Here's a search for the share of Ni replaced by Pd at which Ni3Sn4 (C2/m) has a volume per atom of 19.3 Å³ (tolerance 0.1 Å³). All runs are PBEsol, done in the unnamed code. For reference, the setup only allows runs at 0, 33.3, 66.7, 83.3 and 100 %.

The first setting tried is 33.3 %, which gives 18.4 Å³. The value is below the target, but a single run doesn't show the direction. A second run at 83.3 % gives 19.8 Å³.

The linear estimate from the last two runs is about 65 %. I used the nearest available setting, 66.7 %, and got 19.3 Å³. That sits within the tolerance of the target, so no further runs are needed. Total: three runs.